Search for a given minimum direct gap in crystals that contain germanium

Target: a minimum direct gap of 0.99 eV, within 0.10 eV, among 11 crystals that contain germanium. Candidates are computed in turn with PBE in CP2K.

The mean atomic mass of each candidate is already known:

```
candidate           mean atomic mass (u)
CaZnGe2O6 (P4/mmm)                  34.7
KNaGeF6 (F-43m)                     27.6
SiGeSn2O8 (C2)                      38.8
Li4SiGeTe6 (Cm)                     74.5
GeSnC2 (P3m1)                       53.8
ZrHfGe2O8 (P-4m2)                   45.2
GeO2 (Pccn)                         34.9
SiGe3 (P-4m2)                       61.5
ZrTa2GeO8 (P-4m2)                   54.5
KGe2BiP4 (I-4)                      64.7
ZnGeO2 (Pmn2_1)                     42.5
```

Since a higher mean atomic mass has mostly meant a smaller minimum direct gap for crystals that contain germanium in earlier results, the next candidate is picked by its mean atomic mass.

First up is CaZnGe2O6, at 1.45 eV.

This is too high. The next candidate should have a higher mean atomic mass. SiGeSn2O8, at 38.8 u, gives 2.54 eV.

Against the rule of thumb, SiGeSn2O8 lands further from the target. The mean atomic mass alone does not decide the result, and the search continues. To come down, the next choice is GeSnC2, whose mean atomic mass of 53.8 u is higher. It gives 1.80 eV.

From the last two results, a straight line points to a mean atomic mass near 70.2 u. Li4SiGeTe6 is nearest among those left, with 74.5 u, and gives 1.02 eV.

This crystal fits the target, so the search stops here.